# Selection among crystals that contain aluminium by mean nearest-neighbour distance

A crystal is sought among 11 crystals that contain aluminium whose mean nearest-neighbour distance lies within 0.040 Å of 2.691 Å. The candidates are calculated in turn with CHGNet 0.3.0, run in the chgnet package. The mean atomic mass of each candidate is known beforehand. The values are:

| candidate | structure | mean atomic mass (u) |
|---|---|---|
| Al7InN8 | P3m1 | 25.98 |
| La2ScAlO6 | P4/mmm | 44.58 |
| SrAl2Se4 | Cccm | 65.35 |
| GaAlAs2 | P3m1 | 61.64 |
| PrAl3Cu | I4mm | 57.08 |
| AlCu3Ag4 | Pmm2 | 81.14 |
| Al3BN4 | P3m1 | 18.47 |
| AlCo | C2/m | 42.96 |
| AlCuO2 | R-3m | 30.63 |
| AlBO3 | R-3c | 17.16 |
| Zr2Al | I4/mcm | 69.81 |

The choice is guided by a trend seen in earlier results for crystals that contain aluminium: where the mean atomic mass is higher, the mean nearest-neighbour distance is mostly larger.

1. We start with AlCuO2, which gives 2.032 Å.
2. A candidate with a higher mean atomic mass should bring the value up. The next one is SrAl2Se4, whose mean atomic mass is 65.35 u, and it gives 2.540 Å.
3. Linear estimate from the last two results: the target should lie at a mean atomic mass near 75.67 u. The closest remaining candidate is AlCu3Ag4, with 81.14 u. Its result is 2.664 Å.

With a result this close to 2.691 Å, this crystal is the one looked for, and the search is complete.